Mg2Si (antifluorite): the strain along [111] under uniaxial stress that gives a phonon-limited hole mobility at 300 K across the stress of 189 cm²/(V s) within 10 cm²/(V s) is sought. Each run uses PBEsol in Quantum ESPRESSO. The mobility also draws on other calculations: HSE06 bands from VASP, and GGA electron–phonon couplings from Quantum ESPRESSO. We can compute at 0, +1, +2 and +3 %, and at no setting in between.

The starting run, at +2 %, yields 243 cm²/(V s).
Too high, and the direction is not yet known. Second run at +1 %: 219 cm²/(V s).
Drawing a line through the last two results gives about -0.2 %. At 0 % the result is 157 cm²/(V s).
No setting meets the target. 0 % and +1 % are neighbours, and 189 cm²/(V s) lies between their results, but neither result is within tolerance. The closest is +1 % at 219 cm²/(V s). A straight line between the two results reaches 189 cm²/(V s) at about +0.5 %.